# Finding the biaxial strain in the (0001) plane that gives GaInP2 (R3m) the wanted band gap

The question was which biaxial strain in the (0001) plane brings the band gap of GaInP2 (R3m) to 0.382 eV, give or take 0.008 eV. I answered it with PBEsol runs in ABINIT 10.8.3. All crystal structures come from an earlier relaxation with PBE. We can only run it at -2, -1, 0, +1 and +2 %.

The first run, at 0 %, gave 0.457 eV.

The value was too high. With one point I didn't know the direction, so I tried -2 %. That gave 0.538 eV.

A linear estimate from the last two runs puts the target near +1.9 %. I used +2 %, the closest setting available. The result was 0.379 eV.

So +2 % does it, with 0.379 eV. In total I needed three runs.